PBEsol calculations in Quantum ESPRESSO are used to find the pressure that gives KHf2InO6 (P4/mmm) a volume per atom of 12.958 Å³. A result within 0.030 Å³ counts as a match. The settings that can be computed are 0, 2.5, 5 and 7.5 GPa.

The first calculation is done at 0 GPa. It gives 13.448 Å³. So far the result is too high. Since pressure lowers the volume per atom, the search moves to 5 GPa. The value there is 13.058 Å³.

The last change moved the value the right way. Going further, to 7.5 GPa, gives 12.885 Å³. The results for 5 GPa and 7.5 GPa lie on either side of 12.958 Å³. These two settings are neighbours, so nothing lies between them. Neither is close enough. 7.5 GPa comes closest, with 12.885 Å³. Interpolating in a straight line gives about 6.4 GPa.